Which of these 11 crystals that contain arsenic has a band gap of 1.82 eV, within 0.10 eV? We calculate the band gap one candidate at a time with r2SCAN in VASP 6.6.1. The atoms sit where a prior LDA relaxation put them. This table gives the known mean atomic mass for every candidate.

| candidate | mean atomic mass (u) |
|---|---|
| MnCoAs (P4/nmm) | 63 |
| MgSiAs2 (Pna2_1) | 51 |
| WAs2O7 (P2_1/c) | 45 |
| Al7GaAs8 (Pm) | 54 |
| Sc2ZrAs2Se2 (Pmmm) | 70 |
| VCd2AsO7 (Cm) | 42 |
| Ga3B3Sb5As (Cm) | 77 |
| Al5In3As8 (Amm2) | 67 |
| B3SbAsP (P3m1) | 43 |
| V6AsN2 (P312) | 45 |
| NiAs2 (Pa-3) | 70 |

Earlier results for crystals that contain arsenic show that those with a higher mean atomic mass mostly have a smaller band gap. We use this to choose the next candidate.

We start with MnCoAs: 0.00 eV. The result falls short, so we pick WAs2O7, whose mean atomic mass is lower at 45 u. We get 2.99 eV. Fit a straight line to the last two results and the target falls at a mean atomic mass of roughly 52 u. We take MgSiAs2, with 51 u, and get 1.77 eV. MgSiAs2 gives 1.77 eV, close enough to 1.82 eV, and we stop after three runs.